**Target Fermi velocity among crystals that contain silver**

Goal: a Fermi velocity of 4.17 ×10⁵ m/s ± 0.40 ×10⁵ m/s among 15 crystals that contain silver. Candidates are calculated one by one (SCAN, GPAW). The table lists the volume per atom of every candidate, as known from earlier calculations.

\begin{tabular}{lrr}
\hline
candidate & structure & volume per atom (Å³) \\
\hline
ZrCu2Ag & Heusler & 15.3 \\
LiAg2Ge & Heusler & 15.8 \\
AlAg & CsCl type & 16.0 \\
AgF & rock salt & 14.8 \\
MgAg & CsCl type & 17.7 \\
AgTe2Se & I4/mmm & 25.3 \\
Ti2CuAg & P4mm & 15.3 \\
InAg3 & Cu3Au type & 18.1 \\
ZnAg2Ge & Heusler & 16.7 \\
CdAg & CsCl type & 18.4 \\
In2Ag & C2/m & 21.8 \\
CdAg2Ge & Heusler & 18.3 \\
TiAlAgIr & F-43m & 14.9 \\
Cd2AgRh & Heusler & 17.1 \\
LiAg2 & P-3m1 & 16.3 \\
\hline
\end{tabular}

Among crystals that contain silver, a larger volume per atom has mostly gone with a higher Fermi velocity in earlier results, and the choice follows this.

Start with ZnAg2Ge: 9.70 ×10⁵ m/s.

To come down, the search turns to a smaller volume per atom: AgF (volume per atom 14.8 Å³) yields 1.58 ×10⁵ m/s.

The result is too low. LiAg2, with the larger volume per atom of 16.3 Å³, follows and gives 11.61 ×10⁵ m/s.

Above the target, so a smaller volume per atom is needed: TiAlAgIr, at 14.9 Å³, gives 3.16 ×10⁵ m/s.

Too low, hence LiAg2Ge, with volume per atom 15.8 Å³, which is larger. It gives 11.21 ×10⁵ m/s.

Too high. Next is ZrCu2Ag, whose volume per atom is smaller (15.3 Å³). Result: 4.40 ×10⁵ m/s.

This crystal is therefore the answer, found after six runs.